For Si3N4 (I-43d), the biaxial strain in the (001) plane is varied until the maximum zone-centre phonon frequency without LO shift reaches 910.0 cm⁻¹ within 2.0 cm⁻¹. Each run is a PBEsol calculation in VASP. At present, the runs are limited to -2, -1, 0, +1 and +2 %.

First, at 0 %: 921.0 cm⁻¹. Too high so far. A single point cannot tell which way the value moves, so another run is made at +2 %, giving 900.1 cm⁻¹. A linear estimate from the previous two runs gives about +1.1 %. Next comes +1 %, the nearest available setting, with 910.8 cm⁻¹. Since this lies within the tolerance of the target, no further runs are needed.

Below is a record of each run described so far, listed in the order in which it was carried out.

<table>
<tr><th>strain (%)</th><th>max. phonon at Γ, no LO shift (cm⁻¹)</th></tr>
<tr><td>0</td><td>921.0</td></tr>
<tr><td>2</td><td>900.1</td></tr>
<tr><td>1</td><td>910.8</td></tr>
</table>